The goal is a crystal with a formation energy of −0.469 eV/atom. A deviation of up to 0.020 eV/atom is accepted. There are 11 crystals that contain tantalum to choose from. We calculate them one by one with PBE+D3(BJ) in GPAW. The following table lists the volume per atom of the candidates. All values come from earlier calculations.

```
candidate,structure,volume per atom (Å³)
TaBiSe4,P-6m2,24.076
TaNbW2SeS7,Pm,18.338
TaSn2Se6,P-3m1,24.012
Ta2W2SeS7,P3m1,18.399
TaW3S8,Cm,17.536
TaPF,P3m1,16.289
TaReSe4,P-6m2,20.270
Ta4Se5S3,Pm,20.613
Ta4Se7O,P3m1,19.908
TaSnS4,P-6m2,20.276
Ta2PdSe3S3,Cm,20.010
```

The choice follows a trend seen in earlier results for crystals that contain tantalum. Those with a larger volume per atom mostly have a higher formation energy. TaW3S8 is calculated first. It gives −1.018 eV/atom. This is too low. So a crystal with a larger volume per atom is next: TaSn2Se6, with a volume per atom of 24.012 Å³. It gives −0.469 eV/atom. This is the crystal that was sought.